Searching among crystals that contain arsenic for a given band gap

The search looks among 10 crystals that contain arsenic for one with a band gap of 1.2 eV, to within 0.1 eV. Candidates are calculated one after the other with HSE06 in VASP. All structures used here had previously been relaxed with PBEsol.

The table below gives the mean atomic mass of every candidate, which is known in advance.

```
candidate        structure  mean atomic mass (u)
Al4Ga2As5P            P3m1                    54
Al2BiAs               P3m1                    84
Hg2BiSbAs2              Pc                   147
ZnBeGe2As2P2            C2                    54
Ga3In3As2P4             Cm                    69
PdAsSe               P2_13                    87
Al4AsP3                R3m                    34
ZnSnAsP               P3m1                    72
LiMgAs        half-Heusler                    35
Al2InSb2As           I-4m2                    81
```

The choice is guided by a trend seen in earlier results for crystals that contain arsenic: those with a higher mean atomic mass mostly show a smaller band gap.

The first candidate is PdAsSe, with a band gap of 0.0 eV. The result is below the target. The next candidate, LiMgAs, has a lower mean atomic mass of 35 u and gives 2.0 eV. The result is above the target. The next candidate, Ga3In3As2P4, has a higher mean atomic mass of 69 u and gives 1.2 eV. Since the value is within the tolerance, this crystal is the answer, and no further crystals need to be checked.